# Which of the films that contain selenium reaches a wanted electron affinity

I look among 12 films that contain selenium for one with an electron affinity of 3.55 eV within 0.03 eV, calculating each candidate in turn with HSE06 in VASP. Earlier calculations provide the band gap for each candidate, as follows.

```
candidate           crystal structure    film  band gap (eV)
Sr5TeSe4(001)                    I4/m   6.3 Å           3.28
Pb2TeSe(010)                     C2/m  17.8 Å           1.26
Ag2SiSe3(100)                  Cmc2_1  18.0 Å           1.96
AlCdAsSe(11-20)                   R3m   4.1 Å           2.96
Mg2Zn3TeSe4(11-20)                R3m   8.2 Å           2.96
GaCdSbSe(11-20)                   R3m  19.4 Å           1.35
CuBSe2(110)                     I-42d   9.3 Å           2.22
Zn4BeTe2Se3(100)                 Imm2   8.1 Å           2.63
Ag2SnSeS2(100)                 Cmc2_1  18.3 Å           1.57
Zn4CdTeSe4(11-20)                 R3m   8.2 Å           2.45
Cd3Hg2SeS4(100)                 I-4m2   6.3 Å           1.87
Zn3Hg2Se5(100)                   Imm2   6.2 Å           2.19
```

Earlier results for films that contain selenium show that those with a larger band gap mostly have a smaller electron affinity. I used this to choose among the candidates. Starting with AlCdAsSe(11-20), I obtain an electron affinity of 3.27 eV. The result is too low. I move to a smaller band gap and try Zn4BeTe2Se3(100) (2.63 eV), which gives 3.23 eV. The result for Zn4BeTe2Se3(100) moved away from the target, against the rule of thumb, so the band gap is not all that counts. I continue the search. To bring the value up, I pick Zn3Hg2Se5(100), with a smaller band gap (2.19 eV), and get 3.92 eV. The last two results, joined by a straight line, suggest a band gap of about 2.43 eV. I take Zn4CdTeSe4(11-20) (2.45 eV) as the nearest candidate left and get 3.56 eV. After four runs, Zn4CdTeSe4(11-20) reaches the target with 3.56 eV.